Picking a crystal from crystals of space group Amm2 that contain phosphorus to match a set band gap

The task is to pick from 10 crystals of space group Amm2 that contain phosphorus one whose band gap is 0.5 eV, to within 0.1 eV. I run G0W0@PBE calculations in VASP 6.6.1 for one candidate after another. I took the crystal structures from earlier relaxations with PBE.

Below is the mean atomic mass of every candidate, known before the search.

| candidate | mean atomic mass (u) |
|---|---|
| GePN3 | 29.1 |
| AlGa3As2P2 | 56.0 |
| Al3GaAs3P | 50.8 |
| AlGa3Sb2P2 | 67.7 |
| Al4AsP3 | 34.5 |
| Ga4AsP3 | 55.8 |
| AlGa3As3P | 61.5 |
| AlGa3P4 | 45.0 |
| SnPN3 | 38.3 |
| In4AsP3 | 78.4 |

Among crystals of space group Amm2 that contain phosphorus, a higher mean atomic mass has mostly gone with a smaller band gap in earlier results, and this guides my choice.

1. I begin with AlGa3As2P2 and get a band gap of 1.7 eV.
2. Too high. I move to a higher mean atomic mass and choose In4AsP3 (78.4 u), which gives 0.6 eV.

With this I have found the crystal for the target of 0.5 eV after two runs.